The question is which of 15 crystals of space group I-4m2 has a maximum zone-centre phonon frequency without LO shift of 607 cm⁻¹, within 20 cm⁻¹. The maximum zone-centre phonon frequency without LO shift is calculated with PBEsol in the unnamed plane-wave code, for one candidate at a time. Below, the bulk modulus of each candidate is given. All values stem from earlier calculations.

```
candidate    bulk modulus (GPa)
TaAl2Ru                     189
Ti2Mo2CN                    207
Mg2Zn2CdS5                   66
TiMoN                       238
Li2ScInO4                   107
Mg2Zn2CdSe5                  55
Hf2NbAlN4                   282
LuScV2O8                    152
ZrHfTi2N4                   280
TiNbAl2                     136
In2CuAsSe2                   60
ZrPtRuSi2                   209
ZrTiNb2N4                   307
HfTaNb2C4                   309
Be4CdTe5                     56
```

Earlier results for crystals of space group I-4m2 show that those with a higher bulk modulus mostly have a higher maximum zone-centre phonon frequency without LO shift. This guides the choice. The search starts with Li2ScInO4. It gives 575 cm⁻¹. Since this is too low, TiNbAl2 is chosen next. Its bulk modulus, 136 GPa, is higher. It gives 354 cm⁻¹. The result for TiNbAl2 goes the wrong way. The bulk modulus is therefore not the only factor. The search continues. Because the value is below the target, we look for a higher bulk modulus and take ZrHfTi2N4 (280 GPa). Its result is 578 cm⁻¹. A straight line through the last two results puts the target at a bulk modulus of about 299 GPa. Of the candidates left, ZrTiNb2N4 comes nearest, at 307 GPa. It gives 614 cm⁻¹. This is the crystal that was looked for. The search ends here.